# Selecting a crystal by minimum direct gap from crystals of space group I4/mmm that contain oxygen

The task is to find, among 15 crystals of space group I4/mmm that contain oxygen, one with a minimum direct gap of 1.387 eV within 0.100 eV. Candidates are calculated one by one with PBEsol in the unnamed plane-wave code. The formation energy of each candidate is known from earlier calculations and is listed below.

| candidate | formation energy (eV/atom) |
|---|---|
| Ca2SiO4 | −3.035 |
| Ba3Zr2O7 | −3.268 |
| Cd2SiO4 | −1.657 |
| Sr2SiO4 | −2.943 |
| Sr2ZrO4 | −3.180 |
| LiCuO | −1.202 |
| Ba2SiO4 | −2.801 |
| Ca4As2O | −1.760 |
| Ba3Bi2O6 | −2.067 |
| Mg3Zn2O5 | −2.206 |
| In2Pb3O5F2 | −1.521 |
| Ti2Pb3O7 | −2.127 |
| Ba3In2O5F2 | −2.563 |
| Ba8As4H2O | −1.202 |
| Li2La2Si3O10 | −2.833 |

Among crystals of space group I4/mmm that contain oxygen, a higher formation energy has mostly gone with a smaller minimum direct gap in earlier results, and the search uses this as a guide.

1. The first candidate is Ba2SiO4, with a minimum direct gap of 3.219 eV.
2. This is too high, so the next candidate has a higher formation energy: Ca4As2O, at −1.760 eV/atom. It gives 1.335 eV.

Its result meets the target of 1.387 eV within the tolerance, and the search among the crystals ends.